For 16 films that contain boron, a work function of 4.79 eV is sought, within 0.05 eV. One candidate at a time is calculated, using PBEsol in the unnamed plane-wave code. Values of mean nearest-neighbour distance from earlier calculations are available for all candidates. They are shown here.

\begin{tabular}{lrrr}
\hline
candidate & crystal structure & film & mean nearest-neighbour distance (Å) \\
\hline
FeNiB2(010) & Amm2 & 4.3 Å & 1.9246 \\
NdB6(110) & Pm-3m & 5.8 Å & 1.8529 \\
Fe2MoB4(001) & Immm & 18.7 Å & 1.9322 \\
Co3B(001) & Pnma & 4.3 Å & 1.9392 \\
NbB2(10-11) & P6/mmm & 4.2 Å & 1.9082 \\
TiB2(10-11) & P6/mmm & 10.1 Å & 1.9169 \\
Ta2BP(11-20) & R-3m & 10.0 Å & 2.2791 \\
NbB(001) & Cmcm & 4.7 Å & 2.0559 \\
Co2MoB4(001) & – & 12 Å, Co at the surface & 1.9221 \\
HfB2(10-11) & P6/mmm & 19.2 Å & 2.0150 \\
HfVB2(110) & Pmn2\_1 & 8.2 Å & 2.0189 \\
VB2(10-11) & P6/mmm & 11.7 Å & 1.8792 \\
Fe2CoNiB2(110) & Fmm2 & 3.6 Å & 1.9596 \\
HfTiB2(100) & Pmn2\_1 & 4.7 Å & 2.0579 \\
Ta10Ga2B3P5(11-20) & – & 8 Å, Ga at the surface & 2.3133 \\
MnFeB2(100) & Pmn2\_1 & 4.4 Å & 1.9223 \\
\hline
\end{tabular}

For films that contain boron, earlier results indicate that a larger mean nearest-neighbour distance mostly goes with a smaller work function. The candidates are chosen with this in mind.

The search begins with Fe2MoB4(001). It gives 4.69 eV. The result is too low. A smaller mean nearest-neighbour distance is therefore sought. TiB2(10-11) is chosen (1.9169 Å), and it gives 4.60 eV. Against the rule of thumb, TiB2(10-11) led away from the target. Clearly, the mean nearest-neighbour distance does not decide everything. Further candidates are tried. As the result is too low, NdB6(110) is chosen next, its mean nearest-neighbour distance of 1.8529 Å being smaller. It produces 5.02 eV. A linear estimate points to a mean nearest-neighbour distance of about 1.8879 Å. Among the remaining crystals, VB2(10-11) is closest (1.8792 Å). For it, 4.78 eV is found. The crystal sought has therefore been found.